### Density of TiMoS4 (P2/m) as a function of biaxial strain in the (001) plane

Runs with LDA in CP2K are used to find the biaxial strain in the (001) plane at which TiMoS4 (P2/m) reaches a density of 4.27 g/cm³. A deviation of up to 0.01 g/cm³ is accepted. Calculations can be done for 0, +1, +2 and +3 % and for no other setting.

At 0 %, the first run yields 4.34 g/cm³. The current value is too high. The next setting follows from physics, because stretching a crystal usually lowers its density. We choose +2 %. It yields 4.21 g/cm³. A linear estimate from the last two runs points to about +1.1 %. We run at +1 %, the closest setting available. The result is 4.28 g/cm³. The tolerance is met, so the search ends. It took three runs in total.